The goal is to find, among 14 crystals of space group P3m1 that contain antimony, a crystal with a minimum optical phonon frequency of 67 cm⁻¹. A deviation of 2 cm⁻¹ is accepted. The minimum optical phonon frequency of each candidate is computed separately with PET-OMAD-S in UPET 0.3.1. Earlier calculations provide one bulk modulus per candidate. The table lists these values.

\begin{tabular}{lr}
\hline
candidate & bulk modulus (GPa) \\
\hline
In3SbPN & 63 \\
ZnSiSb2 & 52 \\
In2BSb2P & 59 \\
Ga3SbAs2 & 56 \\
GaAuPdSb & 106 \\
PdPtSnSb & 120 \\
Al3SbAs2 & 61 \\
AlB2SbP2 & 105 \\
Al3SbP2 & 69 \\
Ga3SbPN & 76 \\
AlIn5Sb4As2 & 46 \\
In3SbAs2 & 47 \\
GaInSbN & 68 \\
InBSbN & 96 \\
\hline
\end{tabular}

Earlier results for crystals of space group P3m1 that contain antimony show that those with a higher bulk modulus mostly have a higher minimum optical phonon frequency. This trend guides the choice of candidates. We start with AlB2SbP2. The calculation gives 94 cm⁻¹. This is too high. A crystal with a lower bulk modulus is next: Al3SbP2, with 69 GPa. It gives 60 cm⁻¹. A straight line through the last two results puts the target at a bulk modulus of about 76 GPa. Of the crystals left, Ga3SbPN comes nearest with 76 GPa, and it gives 49 cm⁻¹. The result for Ga3SbPN moved away from the target, against the rule of thumb. So bulk modulus is not all that counts. We fell short. So we pick InBSbN, which has a higher bulk modulus of 96 GPa. The result is 68 cm⁻¹. This is the crystal that was looked for. No further candidates need to be checked.